Determination of the biaxial strain in the (111) plane at which CoSi (P2_13) attains a target density

For CoSi (P2_13), the biaxial strain in the (111) plane giving a density of 6.796 g/cm³, with a tolerance of 0.007 g/cm³, was searched for. The calculations were carried out at the PET-MAD-S 1.6 level using UPET. The accessible settings are restricted to 0, +0.5, +1 and +1.5 %, and no runs are possible at any other value.

The search was started at 0 %. The result was 6.886 g/cm³.

So far the result is too high. It is known that stretching a crystal usually lowers its density. Accordingly, +0.5 % is chosen as the next setting, and 6.839 g/cm³ is obtained.

A straight line through the last two runs reaches the target at about +0.96 %. The nearest available setting, +1 %, was used next and gave 6.793 g/cm³.

The tolerance is met, and the search is concluded with three runs in total.

A record of the runs, in the order in which they were made, is given below.

<table>
<tr><th>strain (%)</th><th>density (g/cm³)</th></tr>
<tr><td>0</td><td>6.886</td></tr>
<tr><td>0.5</td><td>6.839</td></tr>
<tr><td>1</td><td>6.793</td></tr>
</table>